This search covers 9 films that contain sulfur. The target is an ionisation energy of 6.21 eV, with a tolerance of 0.07 eV, and I calculate the candidates singly with r2SCAN in VASP. The crystal structures used here had already been relaxed with PBEsol before I ran these calculations. Earlier calculations already provide the band gap of each candidate. I list these values here.

| candidate | crystal structure | film | band gap (eV) |
|---|---|---|---|
| PbS(110) | rock salt | 14.6 Å | 0.21 |
| Pb3TeSeS(110) | I4mm | 9.3 Å | 0.91 |
| ZrTiS4(010) | P2_1/m | 7.3 Å | 1.16 |
| Zn3CdHgS5(11-20) | R3m | 5.9 Å | 2.16 |
| Sn7Se5S2(110) | C2/m | 8.1 Å | 0.84 |
| Sb2AsS2(110) | C2/m | 11.0 Å | 0.47 |
| GeSnTeS(11-20) | R3m | 8.3 Å | 0.83 |
| ScInSO(11-20) | – | 7 Å, O at the surface | 1.54 |
| Na4SnS4(001) | P-42_1c | 6.9 Å | 2.63 |

Earlier results for films that contain sulfur show that those with a larger band gap mostly have a higher ionisation energy, and I used this to guide my choice.

First I calculated PbS(110), and the ionisation energy is 4.25 eV.

The value is too low. So the next pick is Zn3CdHgS5(11-20), whose band gap is larger, at 2.16 eV. It gives 6.12 eV.

The value is below the target. I therefore chose Na4SnS4(001), with its larger band gap of 2.63 eV, and got 6.20 eV.

This is the crystal I was looking for, so the search ends after three runs.